Using SevenNet-0 in SevenNet, calculate the mean nearest-neighbour distance of 14 crystals that contain tungsten one by one until one comes to 2.1846 Å within 0.0400 Å.

Each candidate's mean atomic mass, known beforehand, is listed below.

```json
[
  {"candidate": "HfWSi2 (Pmc2_1)", "mean atomic mass (u)": 105},
  {"candidate": "WN2 (P-6m2)", "mean atomic mass (u)": 71},
  {"candidate": "HfWO4 (Pc)", "mean atomic mass (u)": 71},
  {"candidate": "TaW2Mo (P2/m)", "mean atomic mass (u)": 161},
  {"candidate": "WSi2 (fluorite)", "mean atomic mass (u)": 80},
  {"candidate": "NaLiCuW2O8 (P1)", "mean atomic mass (u)": 45},
  {"candidate": "W3MoO12 (Pmm2)", "mean atomic mass (u)": 52},
  {"candidate": "La2WO6 (P2_12_12_1)", "mean atomic mass (u)": 62},
  {"candidate": "HfWTe8 (P422)", "mean atomic mass (u)": 138},
  {"candidate": "HfVW (Imma)", "mean atomic mass (u)": 138},
  {"candidate": "WSnO5 (I4mm)", "mean atomic mass (u)": 55},
  {"candidate": "Nb3W3C2N4 (Cm)", "mean atomic mass (u)": 76},
  {"candidate": "TaW (CsCl type)", "mean atomic mass (u)": 182},
  {"candidate": "MgCdW2O8 (P2)", "mean atomic mass (u)": 53}
]
```

For crystals that contain tungsten, a higher mean atomic mass has mostly gone with a larger mean nearest-neighbour distance in earlier results. This guides the choice here.

The first crystal calculated is HfVW, giving 2.7838 Å.

Since the last result is too high, tried Nb3W3C2N4 (a lower mean atomic mass, 76 u) and got 2.1582 Å.

This is the crystal sought (target 2.1846 Å). Search stopped after two runs.